### Search for a band gap on the k-point mesh target among crystals of four elements

Which of the 9 crystals of four elements has a band gap on the k-point mesh of 3.8 eV, to within 0.1 eV? Calculations with PBE+U in VASP 6.6.1 answer this, taking one candidate at a time. A gap below 0.1 eV counts as zero.

The formation energy of each candidate is known from earlier calculations and is listed below.

| candidate | structure | formation energy (eV/atom) |
|---|---|---|
| LaMnW2O8 | P-1 | -2.56 |
| Tl2NiSi2O6 | Fdd2 | -2.23 |
| BaSr2V2O8 | R-3m | -3.03 |
| NbVBi3O9 | P2_1 | -2.22 |
| MnFe2NiO6 | P-1 | -1.51 |
| BaSrCrO4 | Pna2_1 | -2.75 |
| MnPdBi2O6 | C2/c | -1.50 |
| Mg3NiSi4O12 | C2 | -3.04 |
| EuNb2Bi2O9 | Cmc2_1 | -2.68 |

The choice is guided by earlier results for crystals of four elements, in which a higher formation energy was mostly accompanied by a smaller band gap on the k-point mesh.

Calculation begins with Mg3NiSi4O12, which gives 4.4 eV. The value is above the target, which calls for a higher formation energy. BaSrCrO4, at -2.75 eV/atom, gives 1.9 eV. From a straight line through the two latest results, the formation energy sought is about -2.97 eV/atom, so BaSr2V2O8, whose formation energy of -3.03 eV/atom is nearest among those remaining, is calculated next. It gives 3.8 eV. The tolerance is met, and this crystal is the one looked for. The search took three runs.